Among 11 arsenic vacancies in crystals that contain nitrogen, I look for a defect formation energy of 1.231 eV within 0.100 eV. Each candidate is calculated in turn with PBEsol in VASP.

From earlier calculations, I have the following values of outward shift of the neighbours for the candidates.

\begin{tabular}{lrrr}
\hline
candidate & crystal structure & defect & mean outward shift of neighbours (Å) \\
\hline
Ga4AsN3 & P-43m & As vacancy, cell of 31 atoms & -0.21 \\
In2AsN & P-4m2 & As vacancy, cell of 31 atoms & -0.31 \\
GaInAsN & P3m1 & As vacancy, cell of 35 atoms & -0.15 \\
B2AsN & Pm & As vacancy (site 1 of 3), cell of 23 atoms & -0.31 \\
Al3InAs3N & Cm & As vacancy (site 1 of 2), cell of 31 atoms & 0.10 \\
AlGa5As2N4 & P3m1 & As vacancy (next to 3 Al and 1 Ga), cell of 35 atoms & -0.39 \\
Ga2InAs2N & P3m1 & As vacancy (next to 4 Ga), cell of 23 atoms & -0.15 \\
AlGaAsN & P3m1 & As vacancy (next to 3 Al and 1 Ga), cell of 31 atoms & -0.16 \\
AlGa2AsN2 & P3m1 & As vacancy, cell of 23 atoms & -0.34 \\
In4AsPN2 & I-42m & As vacancy, cell of 31 atoms & -0.23 \\
Al3InAsN3 & P3m1 & As vacancy, +3\% biaxial strain in the (0001) plane, cell of 31 atoms & -0.07 \\
\hline
\end{tabular}

In earlier results for arsenic vacancies in crystals that contain nitrogen, candidates with a larger outward shift of the neighbours mostly showed a higher defect formation energy. I choose the next candidate accordingly.

For the first candidate, the As vacancy in Ga2InAs2N, the calculation gives 2.532 eV.

The value lies above the target, so I select the As vacancy in In2AsN, with a smaller outward shift of the neighbours of -0.31 Å. I find 0.003 eV.

A linear estimate from the last two points gives an outward shift of the neighbours of about -0.23 Å. I therefore calculate the As vacancy in In4AsPN2, with -0.23 Å the closest remaining, and get 1.218 eV.

This crystal matches the target of 1.231 eV within the tolerance, so it is the one I was looking for. The search took three runs.